Goal: find the pressure at which WGeO5 (I4mm) has a band gap of 1.903 eV (±0.004 eV). All runs used PBE in CP2K 2026.2. Runs are only available at 0, 2, 4 and 8 GPa.

The first run, at 0 GPa, gives 1.855 eV.

The value from the first run, at the edge of the available settings, is too low. That leaves one direction only, and 2 GPa gives 1.882 eV.

A straight line through the last two runs reaches the target at about 3.6 GPa. The nearest available setting is 4 GPa, which gives 1.905 eV.

This is within the tolerance, and the search is done.